### A target band gap among crystals that contain indium

This part records a search among 12 crystals that contain indium for a band gap of 3.772 eV, within 0.100 eV. Each candidate was calculated on its own with HSE03 in VASP. The structures used here had already been relaxed with r2SCAN. I already had the mean atomic mass of each candidate. The list follows.

```
candidate            mean atomic mass (u)
AlInAsP (R3m)                       61.92
In6As5P (P3m1)                      91.21
InSb (zinc blende)                 118.29
InAs (wurtzite)                     94.87
ScInTe2 (R-3m)                     103.74
ScInO3 (R3c)                        41.55
Sc4AlGaIn2N8 (Fmm2)                 38.64
GaInCu2W4O16 (C2)                   54.29
GaIn2Sb3 (Imm2)                    110.77
ScGaIn2N4 (Cm)                      50.04
ScAl6Ga4InN12 (P1)                  32.03
GaInSb2 (P-4m2)                    107.02
```

In my earlier results for crystals that contain indium, those with a higher mean atomic mass mostly have a smaller band gap. I used this to guide the choice, but only within crystals that contain indium.

I started with InAs, whose band gap came out as 0.272 eV.

Since the result was too low, the next candidate needed a lower mean atomic mass. I chose Sc4AlGaIn2N8, with 38.64 u, and got 2.364 eV.

That is too low, so I moved to a crystal with a lower mean atomic mass: ScAl6Ga4InN12, at 32.03 u. It gave 3.730 eV.

This crystal is the one I was looking for, so the search ends here.